At which pressure does the density of GeN2 (Pa-3) reach 6.35 g/cm³, within 0.02 g/cm³? To answer this, we ran SevenNet-l3i5 calculations in SevenNet 0.13.0. Keep in mind that results exist only at 0, 5, 10, 15 and 20 GPa.

The first run, at 0 GPa, gives 6.22 g/cm³. So far the result is too low. We know that pressure raises the density, so the search moves to 10 GPa. That run gives 6.48 g/cm³. The last two points, joined by a straight line, hit the target at about 5.0 GPa. At 5 GPa, the nearest setting on offer, the result is 6.35 g/cm³. Done: 5 GPa gives 6.35 g/cm³, which meets the target of 6.35 g/cm³. In all, the search needed three runs.

To keep track, the runs above are listed again in the table, in the same order in which they were made.

| pressure (GPa) | density (g/cm³) |
|---|---|
| 0 | 6.22 |
| 10 | 6.48 |
| 5 | 6.35 |